We seek a crystal among 10 crystals that contain magnesium with a minimum direct gap of 5.1 eV, within 0.3 eV. The minimum direct gap is computed for one candidate at a time. The calculations use G0W0@LDA in ABINIT 10.8.3. All structures had been relaxed with PBE before this step.

Below, each candidate appears with its known mean atomic mass.

```
candidate                  mean atomic mass (u)
MgO (wurtzite)                               20
MgZnF4 (Cmmm)                                28
NaMgF3 (cubic perovskite)                    21
MgS (zinc blende)                            28
MgO2 (R-3m)                                  19
MgS2 (R-3m)                                  29
MgTe (NiAs type)                             76
CaMgAsBr (Pmm2)                              55
BaMg2P2 (P-3m1)                              50
NaMgSb (P4/nmm)                              56
```

We limit the rule to crystals that contain magnesium. For these, earlier results show that a higher mean atomic mass mostly means a smaller minimum direct gap. The next candidate is chosen accordingly.

The first calculation is for CaMgAsBr. It yields 2.0 eV. The value falls short of the target. We pick a lower mean atomic mass. MgS2 has 29 u and yields 2.3 eV. Too low. The next candidate needs a lower mean atomic mass. We take MgO2, at 19 u. The result is 5.2 eV. The result meets 5.1 eV. So this crystal is the answer.